Finding a target shear modulus among crystals of space group I-4m2

Using PET-MAD-S 1.6 in UPET 0.3.1, we calculate the shear modulus of 8 crystals of space group I-4m2 one by one until one reaches 43.17 GPa, within 1.00 GPa. Previous calculations provide the mean nearest-neighbour distance of each candidate. They are listed in the table below.

```
candidate	mean nearest-neighbour distance (Å)
In2CuPS2	2.42
Si3Ge5Pb2	2.49
MgScS2I	2.57
In2CuSbS2	2.49
AlGa2P3	2.36
Hg5SeS4	2.58
In2CuAsS2	2.44
AlIn2Sb2As	2.67
```

To choose among the candidates, we use what earlier results for crystals of space group I-4m2 show: a larger mean nearest-neighbour distance mostly comes with a lower shear modulus. The first candidate is MgScS2I, with a shear modulus of 17.38 GPa. The result falls short, and the next choice is AlGa2P3, whose mean nearest-neighbour distance of 2.36 Å is smaller. It yields 48.41 GPa. A linear estimate from the last two results places the target near a mean nearest-neighbour distance of 2.40 Å. The closest remaining candidate is In2CuPS2, at 2.42 Å. It gives 26.93 GPa. No crystal was found. Taken together, the computed values and the search rule indicate that the wanted mean nearest-neighbour distance lies between 2.36 Å and 2.42 Å. None of the candidates not yet computed falls there. Of the crystals computed, AlGa2P3 came closest, with 48.41 GPa.